Searching crystals of space group P-3m1 for a target maximum zone-centre phonon frequency without LO shift

We look for a crystal among 10 crystals of space group P-3m1 whose maximum zone-centre phonon frequency without LO shift is 269.5 cm⁻¹, to within 20.0 cm⁻¹. Each candidate is calculated separately with MACE-MPA-0, using MACE 0.3.16.

Earlier calculations already give the mean nearest-neighbour distance for every candidate. These values are collected in the following table.

| candidate | mean nearest-neighbour distance (Å) |
|---|---|
| Na2AgI3 | 3.176 |
| AlAuSe2 | 2.684 |
| Al2GaIn3O9 | 1.978 |
| CrMo2N3 | 2.116 |
| ScNiAu2O4 | 2.041 |
| Zr3HfW2N6 | 2.244 |
| ScGaCu2O4 | 1.919 |
| Si2Ge | 2.376 |
| Ba3Nb2SnO9 | 2.210 |
| Hf5NbC4 | 2.236 |

Previous results for crystals of space group P-3m1 suggest a rule we can use here: a larger mean nearest-neighbour distance mostly comes with a lower maximum zone-centre phonon frequency without LO shift. We pick candidates accordingly.

1. The first candidate is ScGaCu2O4. Its maximum zone-centre phonon frequency without LO shift comes out as 680.1 cm⁻¹.
2. We are above the target and go to a larger mean nearest-neighbour distance: the calculation for AlAuSe2, with a mean nearest-neighbour distance of 2.684 Å, yields 265.5 cm⁻¹.

The calculation for AlAuSe2 gives 265.5 cm⁻¹, which meets the target of 269.5 cm⁻¹. In total, two runs were needed.